### Selecting from crystals of space group Fm-3m by band gap

Task: among 10 crystals of space group Fm-3m, identify one whose band gap is 9.2 eV to within 0.2 eV. The band gap is obtained with r2SCANh calculations in VASP, one crystal at a time. Structural relaxation had been carried out beforehand with PBEsol.

Known values of mean atomic mass for the candidates:

```
candidate  mean atomic mass (u)
ScPb2SbO6                  67.7
Ba2TiSnO6                  53.7
Cs2SnI6                   127.3
NaPF6                      21.0
Sr2ZrHfO6                  54.1
Na2ScCuF6                  26.8
NaSbF6                     32.3
Cs2TiCl6                   58.5
K6I3N                      62.9
Li3Sb                      35.6
```

For crystals of space group Fm-3m, earlier results show the band gap is mostly smaller where the mean atomic mass is higher. That points the way.

Candidate 1 is K6I3N, with a band gap of 0.6 eV.

Since the value falls short of the target, we choose a lower mean atomic mass: NaPF6 (21.0 u), which gives 9.3 eV.

The result agrees with the target of 9.2 eV within the tolerance, so this is the crystal sought.